Choosing the biaxial strain in the (001) plane at which MgZnO2 (Cm) attains a required volume per atom

We want the biaxial strain in the (001) plane at which MgZnO2 (Cm) has a volume per atom of 11.76 Å³, within 0.01 Å³. To find it, runs are made with PET-OMAD-S+D3(BJ) in UPET 0.3.1. A run may be requested at -1.5, -0.75, 0, +0.75 and +1.5 %, but not at any other setting.

The first run, at 0 %, gives 11.62 Å³. So far the result is too low. Given that stretching a crystal usually gives it more volume, the setting on the side indicated is +1.5 %, and it yields 11.76 Å³. The result falls within the tolerance, so no further runs are needed. In all, two runs were made.